### On the choice of biaxial strain in the (001) plane that gives Sc2SiGeO7 (Cm) a desired in-plane stress

Calculations with MACE-MPA-0+D3(BJ) in MACE 0.3.16 are used to determine the biaxial strain in the (001) plane at which Sc2SiGeO7 (Cm) attains an in-plane stress of 2.450 GPa, to within 0.600 GPa. Only the settings -3, -1.5, +1.5 and +3 % are open to calculation, which means that the value in question has to be located within this fixed set.

Starting at -1.5 %, one obtains -2.742 GPa.

It is known that more stretching needs more tensile stress. With the current value too low, this fixes the side on which the search must continue, and the run with +1.5 % returned 2.806 GPa.

The value is within the tolerance, so the search stops at this point.